Aim: find which of 12 films that contain sulfur has an ionisation energy of 4.582 eV, within 0.060 eV. The ionisation energy is calculated with PBE in Quantum ESPRESSO, one candidate at a time. The candidates and their band gap, as known from earlier calculations, are as follows.

```
candidate          crystal structure    film  band gap (eV)
SnPbTeS(010)                      Cm   6.6 Å            0.5
Sn2Pb3S5(010)                   C2/m   4.2 Å            1.6
Pb4TeS3(100)                    C2/m   7.1 Å            0.5
Mg5Te2S3(100)                  I-4m2   8.6 Å            2.1
La2Se2S(11-20)                 P-6m2   9.3 Å            1.2
Sn2SeS(100)                   Pmn2_1   4.1 Å            0.9
Pb3Te2S(10-10)                 P-3m1  15.6 Å            0.6
MgHg4S5(11-20)                   R3m   4.2 Å            1.5
Pb5Se2S3(100)                   Imm2   6.4 Å            0.7
Li2SO4(100)                   P2_1/c   8.1 Å            5.8
Zn4SeS3(010)                      Cm   3.9 Å            2.7
Ca2Zn2SeS3(11-20)               P3m1   4.2 Å            2.7
```

The choice uses a trend seen before in films that contain sulfur. Crystals of this kind with a larger band gap mostly have a higher ionisation energy.

Start with Mg5Te2S3(100). The run gives 5.427 eV.

Above the target. Next candidate: Pb3Te2S(10-10), with a smaller band gap of 0.6 eV. Result: 4.548 eV.

This crystal meets the target. The search is complete.